Which biaxial strain in the (110) plane gives SiO2 (rutile) a longitudinal speed of sound of 11.446 km/s? We accept any result within 0.030 km/s. To find out, we run PBEsol calculations in Quantum ESPRESSO. Only the following settings can be chosen for a run: 0, +1, +2 and +3 %.

Our starting point is 0 %. There the calculation gives 11.633 km/s. The first run sat at one end of the range of settings, and its result came out too high. That leaves settings on one side only. The next run, at +2 %, gives 11.191 km/s.

A linear estimate from the last two runs points to about +0.8 %. We cannot use that exact value. The closest setting is +1 %, and it gives 11.426 km/s. We have hit the target within the tolerance. The search is over.